The question here is which pressure gives CuS (P4_2/mmc) a Fermi velocity of 6.659 ×10⁵ m/s, within 0.030 ×10⁵ m/s. It is answered by a series of PBE calculations in Quantum ESPRESSO. Calculations are available only at the settings 0, 5, 10 and 20 GPa.

The first run, at 10 GPa, gives 6.527 ×10⁵ m/s. The value is below the target, and one result alone does not indicate the direction to go. A second run at 0 GPa gives 6.099 ×10⁵ m/s. Moving the setting this way made the result worse, so the next run is placed on the other side, at 20 GPa, where it gives 6.674 ×10⁵ m/s. This is close enough to the target of 6.659 ×10⁵ m/s, and the search stops.